I look for a Debye temperature of 180.6 K, within 10.0 K, among 12 crystals of three elements. The calculations are done with PET-OMat-S in UPET, one crystal at a time.

I start from the volume per atom of the candidates, which is known from earlier calculations:

\begin{tabular}{lrr}
\hline
candidate & structure & volume per atom (Å³) \\
\hline
Al2Co2Cu3 & R3m & 12.40 \\
Si8Ge3Sn & P1 & 22.23 \\
FeNiB8 & C2/m & 7.55 \\
K8SeS3 & Pm-3m & 35.73 \\
AlWC2 & P-6m2 & 11.73 \\
K4BeSb2 & R-3m & 41.30 \\
TaAlCu2 & P4mm & 14.18 \\
ScMn3S4 & Pm-3m & 17.11 \\
TaMoO4 & Cmmm & 12.43 \\
GaIn5As6 & Cm & 28.63 \\
Co2PtRh & Cmmm & 13.01 \\
BAsO4 & I-4 & 12.03 \\
\hline
\end{tabular}

Among crystals of three elements, a larger volume per atom has mostly gone with a lower Debye temperature in earlier results, so I let that steer the search. Starting with AlWC2, I get 472.1 K. Since the value lies above the target, I choose a crystal with a larger volume per atom. This is GaIn5As6 (28.63 Å³), which gives 243.4 K. A straight line through the last two results puts the target at a volume per atom of about 33.27 Å³. Of the crystals left, K8SeS3 comes nearest, at 35.73 Å³, and it gives 213.4 K. Too high, then. I move to K4BeSb2, whose volume per atom is larger at 41.30 Å³, and get 133.2 K. Let me sum up where the search stands after four runs. Judging by the results and the rule I followed, the volume per atom I need lies between 35.73 Å³ and 41.30 Å³. No candidate left untried has a volume per atom in that window. The best I found was 213.4 K, for K8SeS3.